The question is at which thickness of a film with (110) faces the band gap of RbBr (CsCl type) reaches 3.715 eV, within 0.004 eV. Calculations with PBEsol in VASP answer it. The calculations cover only the settings 8.6, 11.5, 14.4 and 17.3 Å.

The first setting is 11.5 Å. It gives 3.699 eV. This lies below the target. To find the direction, a second run is made at 8.6 Å. The result is 3.634 eV. This step went in the wrong direction. A run on the other side, at 14.4 Å, gives 3.704 eV. The last step went the right way, but not far enough. The next run is at 17.3 Å, further on. It gives 3.715 eV. This result, 3.715 eV at 17.3 Å, meets the target of 3.715 eV. The search needed four runs.